# Adjusting strain along [001] under uniaxial stress to obtain a given density for BaO2 (I4/mmm)

This section determines the strain along [001] under uniaxial stress at which BaO2 (I4/mmm) attains a density of 5.926 g/cm³, within 0.006 g/cm³, using PBEsol calculations carried out in VASP. Calculations are available at -3, -2, -1 and 0 % and at no other settings.

Starting at 0 % gives a value of 5.849 g/cm³. The value so far is too low. Since stretching a crystal usually lowers its density, the next setting is -1 %, which gives 5.886 g/cm³. Drawing a straight line through the two latest points, one expects the target at roughly -2.1 %. At -2 %, the nearest setting available, the calculation gives 5.923 g/cm³. With this result inside the tolerance, the search stops here, having taken three runs.